Searching crystals that contain magnesium for a chosen band gap

Among 10 crystals that contain magnesium, one was sought with a band gap of 2.25 eV, within 0.09 eV. The PBEsol calculations, run in GPAW, took one candidate at a time. The structures used here had first been relaxed with PBE.

The mean atomic mass was already known for every candidate, as the table below lists.

```
candidate    structure  mean atomic mass (u)
MgZn2HgTe4       P-4m2                 108.3
MgCu2SnSe4        C2/m                  73.2
MgCu2PbTe4         I-4                 108.6
MgIn2O4         spinel                  45.4
MgZnCd8Se10         Pm                  88.9
MgZnB4C4          P2/m                  18.1
MgCd3Se2S2        Cmm2                  72.9
MgNb2O6           Cmmm                  34.0
MgSnO3             R-3                  38.2
Mg2Zn2TeSe3       Fmm2                  68.0
```

Among crystals that contain magnesium, a higher mean atomic mass had mostly gone together with a smaller band gap in earlier results. The search made use of this.

1. The first candidate was MgIn2O4, with a band gap of 1.75 eV.
2. The value was too low, pointing to a lower mean atomic mass. The next candidate, MgNb2O6 with 34.0 u, gave 2.23 eV.

This was the crystal in question, since its value lay within the tolerance of the target.